## A survey of crystals that contain oxygen for a chosen band gap

Which of 12 crystals that contain oxygen has a band gap of 2.1 eV, within 0.1 eV? The band gap is determined for one candidate at a time with FLEUR using WC. All crystals were first relaxed at the PBEsol level, and these structures were then used throughout.

The following table records the mean atomic mass, already known for every candidate.

```
candidate         structure  mean atomic mass (u)
Bi2TeO2              I4/mmm                   116
KRu2BiO6             P4/mmm                    55
Gd2O3                 P-4m2                    72
NdMnO3     cubic perovskite                    49
ZrO2                 rutile                    41
SrSnO3                 Imma                    51
RbNbO3                 Amm2                    45
ScBiO3                 P3m1                    60
Sr2CaMoO6             Fm-3m                    41
Lu2O3                 P-4m2                    80
Ru2GeO                P-6m2                    73
TiSnPb2O6              I4/m                    68
```

Among crystals that contain oxygen, earlier results indicate that a higher mean atomic mass mostly goes together with a smaller band gap, which served as a guide in selecting the next candidate.

The search starts with ZrO2, for which the calculation gives 3.6 eV. Because the last value is too high, Gd2O3 is chosen next for its higher mean atomic mass of 72 u, yielding 1.2 eV. A straight line through the last two points indicates a mean atomic mass of about 60 u, and ScBiO3, whose mean atomic mass of 60 u is the nearest among the rest, returns 1.4 eV. The value lies below the target, which points to a candidate whose mean atomic mass is lower. For RbNbO3, with 45 u, the result is 2.2 eV. This value matches the target of 2.1 eV within the tolerance, so this crystal is the one sought.